This search looks for the pressure at which the mean nearest-neighbour distance of ZrPdF6 (R-3) hits 2.0312 Å to within 0.0007 Å, using PBEsol as implemented in SIESTA. Runs are possible only at 0, 1.5, 3, 4.5 and 6 GPa.

At 0 GPa the result is 2.0339 Å.

Our last value was too high, and since pressure usually brings the atoms closer together, we know where to look next. The run at 3 GPa gives 2.0274 Å.

Drawing a straight line through the last two points puts the target near 1.2 GPa. So we go to 1.5 GPa, which gives 2.0310 Å.

This is close enough. The answer is 1.5 GPa, with 2.0310 Å.